Using VASP with PBEsol, we searched for the biaxial strain in the (010) plane that brought the density of W2MoSi6 (C222) to 8.912 g/cm³, within a tolerance of 0.020 g/cm³. Only the settings -3, -2, -1 and 0 % were available for the calculations.

The first run, at 0 %, gave 8.771 g/cm³. The result was too low, so the next setting was taken on the side indicated by the relation that stretching a crystal usually lowers its density. -1 % was then calculated, giving 8.901 g/cm³. The result was accordingly accepted as matching the target of 8.912 g/cm³, and the search was stopped.